The question addressed here was at which biaxial strain in the (100) plane the in-plane stress of Sr2SnO4 (I4/mmm) would equal −4.9 GPa to within 0.7 GPa. It was answered with PBEsol calculations in VASP 6.6.1. The grid of settings comprised -2, -1, +1 and +2 % only.

The initial setting was −2 %, giving −6.2 GPa.

The value obtained so far was too low. Since more stretching needs more tensile stress, the next run used −1 %, which gave −2.9 GPa. No available setting reproduced the target of −4.9 GPa within the tolerance. It lay between the results for the neighbouring settings −2 % and −1 %. The better of these was −2 %, with −6.2 GPa, and a straight line through both results crossed the target at approximately −1.6 %.